# A search over share of Al replaced by Sc for the wanted band gap of GaAlAs2 (P3m1)

Which share of Al replaced by Sc brings the band gap of GaAlAs2 (P3m1) to 0.869 eV? We accept anything within 0.008 eV. To find out, we run PBEsol in the unnamed code. Nothing between the listed points is computed. The available settings are 0, 33.3, 66.7 and 100 %.

The search begins at 0 %, which gives 0.708 eV. At the extreme setting used first, the computed value is too low. The remaining settings lie on a single side, and 66.7 % is taken next. It gives 0.839 eV. Right direction, too small a step. We push on to 100 %. The result is 0.871 eV. This is close enough to 0.869 eV. We are done, after three runs. An interpolation between the runs puts exactly 0.869 eV at roughly 97.9 %.